Matching a specified density among crystals that contain molybdenum

Target: density of 7.0 g/cm³, tolerance 0.2 g/cm³. Candidates: 9 crystals that contain molybdenum. Method: MACE-MPA-0. Program: MACE. Calculations are made one candidate at a time.

Candidates and their known mean atomic mass:

| candidate | structure | mean atomic mass (u) |
|---|---|---|
| TiCr2MoN4 | P2/m | 38 |
| Re2MoO9 | P-3m1 | 51 |
| Ti2NbMoC4 | Cmm2 | 42 |
| NbMoN2 | P-3m1 | 54 |
| CoMoSi4 | Cmme | 45 |
| KYMo2O6 | P-6m2 | 42 |
| Hf2TiMoSi4 | Pmm2 | 77 |
| NiMo3 | P2/m | 87 |
| NiMo3 | Cu3Au type | 87 |

The choice is guided by earlier results for crystals that contain molybdenum: in these, the density is mostly higher where the mean atomic mass is higher.

Starting with NiMo3 (Cu3Au type), the calculation yields a density of 10.0 g/cm³.

The value is too high. NbMoN2, with its lower mean atomic mass of 54 u, is calculated next and yields 8.6 g/cm³.

Above target. Selecting a lower mean atomic mass: TiCr2MoN4, mean atomic mass 38 u, result 7.0 g/cm³.

The search is complete: the crystal sought has been identified after three runs.